## Screening crystals of space group I-43m for a target density

Which of 10 crystals of space group I-43m has a density of 1.7 g/cm³ within 0.2 g/cm³? Candidates calculated in turn with PBE using the unnamed plane-wave code. Listed below: candidates and mean atomic mass (known beforehand).

| candidate | mean atomic mass (u) |
|---|---|
| Na7H | 20.24 |
| Ge4P | 64.30 |
| Na | 22.99 |
| Mg7O | 23.27 |
| Hf4C3 | 107.14 |
| B3As5 | 50.88 |
| BAs | 42.87 |
| Cd7S | 102.37 |
| Rb4O | 71.57 |
| ZnO | 40.69 |

For crystals of space group I-43m, earlier results give a trend: where the mean atomic mass is higher, the density is mostly higher. The choice of candidates follows this.

1. Ge4P first. Result 5.0 g/cm³.
2. Above target, so lower mean atomic mass next: ZnO, mean atomic mass 40.69 u, gives 4.4 g/cm³.
3. Too high, so the search moves to a lower mean atomic mass. Na7H, with 20.24 u, gives 1.0 g/cm³.
4. Estimate by straight line: mean atomic mass ≈ 24.45 u. Next Mg7O (23.27 u): 1.7 g/cm³.

This is the crystal sought. Search closed.